## HfTiCN (P4/mmm): volume per atom against strain along [001] under uniaxial stress

We look for the strain along [001] under uniaxial stress at which HfTiCN (P4/mmm) has a volume per atom of 11.01 Å³. A deviation of up to 0.01 Å³ is accepted. Each run is a PBE calculation with CP2K. The list of possible settings is fixed: -1.6, -0.8, 0, +0.8 and +1.6 %. Runs at other settings are not possible.

At 0 %, the first calculation gives 11.06 Å³. So far the result is too high. From physics, stretching a crystal usually gives it more volume. The next setting is chosen on the side this points to. -0.8 % gives 11.00 Å³. The result falls within the tolerance. The search is done, with two runs in total.